# Finding the pressure that gives Hf3SnO8 (P-4m2) the wanted lattice parameter a

For Hf3SnO8 (P-4m2), I look for the pressure that brings the lattice parameter a to 3.564 Å, with a tolerance of 0.001 Å. Each run is a PET-OMat-S calculation in UPET 0.3.1. The settings at which I am able to carry out runs are 0, 2, 4 and 6 GPa.

The first run, at 0 GPa, gives 3.594 Å.

My result is too high at this point. Since pressure usually shortens the lattice parameters, the next setting should be 4 GPa. It gives 3.574 Å.

The linear estimate from the last two runs puts the target at about 6.0 GPa. The nearest setting I can use is 6 GPa, and there I get 3.565 Å.

That meets the target: at 6 GPa the value is 3.565 Å.